The question is which of 10 crystals of three elements has a volume per atom of 10.090 Å³, within 0.500 Å³. We calculate the volume per atom for one candidate at a time, with PET-MAD-S 1.6 in UPET. The table below lists the mean atomic mass of each candidate, which is already known.

\begin{tabular}{lrr}
\hline
candidate & structure & mean atomic mass (u) \\
\hline
Co2NiSi6 & I4/mmm & 38.3 \\
In5As2P3 & I-4m2 & 81.7 \\
AlIn2N3 & I-4m2 & 49.8 \\
W3Mo5N8 & Cm & 71.5 \\
LaHO2 & P2\_1/m & 43.0 \\
Sc3GaN4 & P-6m2 & 32.6 \\
NbSbF & R3m & 77.9 \\
Si3Ge4Pb & Cm & 72.7 \\
BaSiF6 & R-3m & 34.9 \\
Si5GeN8 & I-4 & 23.2 \\
\hline
\end{tabular}

To guide the choice, we rely on a trend seen in earlier results for crystals of three elements: where the mean atomic mass is higher, the volume per atom is mostly larger as well.

We start with In5As2P3 and obtain a volume per atom of 26.776 Å³.

The result is above the target. We therefore choose a candidate with a lower mean atomic mass, namely Si5GeN8 (23.2 u), and obtain 9.814 Å³.

Hence this crystal is the one we set out to find, and the search ends.